Strain along [010] under uniaxial stress and the mean nearest-neighbour distance of GeSe (Pnma)

The task is to find the strain along [010] under uniaxial stress that brings the mean nearest-neighbour distance of GeSe (Pnma) to 2.580 Å. A deviation of up to 0.001 Å is accepted. We use rev-vdW-DF2 in VASP. The calculations can be done at -1.5, -0.75, 0, +0.75 and +1.5 % only.

At 0 %, the first run yields 2.584 Å. This value is too high. With only one run, the direction is open. A second run at +0.75 % gives 2.580 Å. This is close enough to the target of 2.580 Å. The search stops here.